The aim is to identify, among 10 single layers, a crystal whose effective electron mass is 0.20 mₑ to within 0.01 mₑ. Candidates are calculated one after another with AM05 using SIESTA.

Values of band gap from earlier calculations are available for all candidates and are shown here.

| candidate | band gap (eV) |
|---|---|
| LiSbBr4 | 2.0 |
| ZnCd3Cl8 | 4.3 |
| ZnCd3Br8 | 3.6 |
| CuSbBr4 | 0.5 |
| ZnCd3F8 | 4.0 |
| AgBiP2Se6 | 1.4 |
| NbSI2 | 0.5 |
| HfSn2S6 | 0.8 |
| AgBiAs2Se6 | 0.5 |
| NaSbBr4 | 2.0 |

Earlier results for single layers show that those with a larger band gap mostly have a larger effective electron mass. This guides the choice of the next candidate.

The first candidate is AgBiAs2Se6, with an effective electron mass of 0.12 mₑ. Since the result is below target, AgBiP2Se6 is chosen for its larger band gap of 1.4 eV. It gives 0.20 mₑ. The result is close enough to 0.20 mₑ, so this is the crystal that was looked for. The search took two runs.